This section describes a search for the biaxial strain in the (0001) plane that brings the density of ScAl3C3 (P6_3/mmc) to 3.316 g/cm³, with a tolerance of 0.006 g/cm³. All runs use r2SCAN in VASP. The available settings are limited to 0, +0.75, +1.5 and +2.25 %, and no runs are possible at other values.

At +2.25 %, a value of 3.202 g/cm³ is obtained in the first run.

Because stretching a crystal usually lowers its density and the current value is too low, +1.5 % is chosen for the next run. It yields 3.239 g/cm³.

The last two runs are joined by a straight line, which meets the target at roughly -0.06 %. A run at 0 %, the nearest available setting, yields 3.317 g/cm³.

With this result inside the tolerance, the search is complete after three runs.